This search sought the strain along [001] under uniaxial stress giving AlGa2N3 (Immm) a band gap of 1.222 eV, within 0.005 eV. All runs used optB88-vdW with CP2K. The crystal structures had been relaxed with r2SCAN before these calculations. Runs were possible only at -1, -0.5, 0, +0.5 and +1 %.

At +0.5 %, the first run gave 1.177 eV.
One run below the target left the direction open, so the next was made at 0 %. It gave 1.199 eV.
A linear estimate from the last two runs put the target near −0.52 %. The run at −0.5 %, the closest setting available, gave 1.222 eV.
As this lay within the tolerance, the search stopped here, having used three runs.